Calculations with r2SCAN in the unnamed code, done one candidate at a time, were used to find which of 8 crystals of space group P4/mmm has a density of 6.994 g/cm³, within 0.200 g/cm³. Candidates with their known mean atomic mass:

| candidate | mean atomic mass (u) |
|---|---|
| Li5HfAs2N | 41.89 |
| Ba3Hf2PbO9 | 74.68 |
| InAu | 155.89 |
| Ba2LuCu3O6 | 61.36 |
| Ti5Ru4W | 82.75 |
| Zn2CuPd | 75.18 |
| TiNbPb2O6 | 65.12 |
| Ca3MgO4 | 26.07 |

For crystals of space group P4/mmm, previous results show a trend: higher mean atomic mass, mostly higher density. The choice of candidates follows it.

The first run, for Li5HfAs2N, gives 4.662 g/cm³. That is below target. Next is Ba3Hf2PbO9, with a higher mean atomic mass of 74.68 u. Result: 8.301 g/cm³. A straight line through the last two results puts the target at a mean atomic mass of about 62.90 u. The closest remaining candidate is Ba2LuCu3O6 (61.36 u), which gives 7.013 g/cm³. This crystal meets the target within the tolerance. Total: three runs.